Looking through crystals that contain platinum for a target Debye temperature

Among 9 crystals that contain platinum, one with a Debye temperature of 389.56 K, within 10.00 K, is wanted. The calculations are done with r2SCAN in the unnamed code, candidate by candidate.

The following table shows the known mean atomic mass of each candidate.

| candidate | mean atomic mass (u) |
|---|---|
| DyPtBi (half-Heusler) | 188.9 |
| CuPt8 (I4/mmm) | 180.5 |
| PtRhRu2 (I4/mmm) | 125.0 |
| Al3CuPt (P3m1) | 67.9 |
| CuPtIrRu (P4mm) | 138.0 |
| Al6Cu3PtRu2 (P4/mmm) | 62.5 |
| LiPt5 (P6/mmm) | 163.7 |
| PdPtSn2 (P-3m1) | 134.7 |
| Al5Co4Pt (P4/mmm) | 56.6 |

For crystals that contain platinum, a higher mean atomic mass has mostly gone together with a lower Debye temperature in earlier results, and this helps us decide which candidate to try.

A first calculation for PtRhRu2 gives 481.89 K. Since the result is above the target, we look for a higher mean atomic mass. LiPt5, at 163.7 u, gives 277.82 K. The linear estimate from the last two results is a mean atomic mass of about 142.5 u. The closest remaining candidate is CuPtIrRu, with 138.0 u, and it yields 402.55 K. After three runs, the search ends without a match. From the results so far and the rule that guided the search, the crystal we are looking for should have a mean atomic mass between 138.0 u and 163.7 u. However, none of the untried candidates falls in that range. The closest result was that of CuPtIrRu, at 402.55 K.